**Volume per atom search among crystals of two elements**

The volume per atom of 15 crystals of two elements is calculated one by one with PBE (VASP) until one reaches 16.1 Å³ within 1.0 Å³.

Known mean atomic mass for all candidates:

| candidate | structure | mean atomic mass (u) |
|---|---|---|
| Al3H2 | Pmmm | 17 |
| CsCr | CsCl type | 92 |
| Si3C2 | R-3c | 22 |
| Ti2Ga3 | P4/m | 61 |
| Te2I3 | P4mm | 127 |
| GaTl2 | P6/mmm | 159 |
| LaSe | rock salt | 109 |
| Al2O | Fmmm | 23 |
| Zn3O | P3m1 | 53 |
| RePb | CsCl type | 197 |
| BF | Cmme | 15 |
| GaAs | Pa-3 | 72 |
| As2I3 | P-3m1 | 106 |
| As2O | Immm | 55 |
| TiBe2 | fluorite | 22 |

For crystals of two elements, earlier results give a trend: where the mean atomic mass is higher, the volume per atom is mostly larger. The choice of candidates follows this.

Start with Al3H2: 13.0 Å³. To bring the result up, Al2O is calculated next, with a higher mean atomic mass of 23 u. It gives 15.4 Å³. That meets the target of 16.1 Å³, so this crystal is the one looked for. Stopped after two runs.